The question is at which biaxial strain in the (0001) plane the minimum direct gap of LiNbO2 (P6_3/mmc) reaches 1.56 eV, within 0.01 eV. It is answered by calculations with PBE in FLEUR. The structures used here are those obtained earlier by relaxation with PBEsol. At settings other than 0, +1, +2 and +3 %, no runs could be done.

The calculation at 0 % serves as a starting point and gives 1.68 eV. Since the search began at an end of the range and the result there is too high, only one side of the range is left to examine. The calculation at +2 % gives 1.56 eV. The result therefore agrees with the target of 1.56 eV within the tolerance, and no further run is needed.